Our question: among 9 crystals of space group P-6m2 that contain carbon, which one has a lattice parameter a of 2.7711 Å, to within 0.0200 Å? Each candidate is calculated separately with GFN1-xTB in tblite.

We already have the mean atomic mass for all the candidates, as listed here.

```
candidate  mean atomic mass (u)
PbC11                     28.28
GeC3                      27.17
GeC11                     17.06
SiC11                     13.35
GeC7                      19.59
SiC                       20.05
SiC7                      14.02
SnC11                     20.90
Ge3C                      57.48
```

A useful pattern from earlier results: among crystals of space group P-6m2 that contain carbon, a higher mean atomic mass mostly comes with a larger lattice parameter a. We will use this as a guide.

1. To begin, we take SiC7, which gives 2.7163 Å.
2. Too low. The next candidate should have a higher mean atomic mass, so we take GeC11, at 17.06 u, and get 2.6941 Å.
3. With GeC11, the search moved away from the target despite the rule of thumb. The mean atomic mass does not decide everything, and we continue. To bring the value up toward the target, we try GeC7, with a higher mean atomic mass of 19.59 u. The result is 2.7777 Å.

This crystal matches the target closely enough, and the search is complete.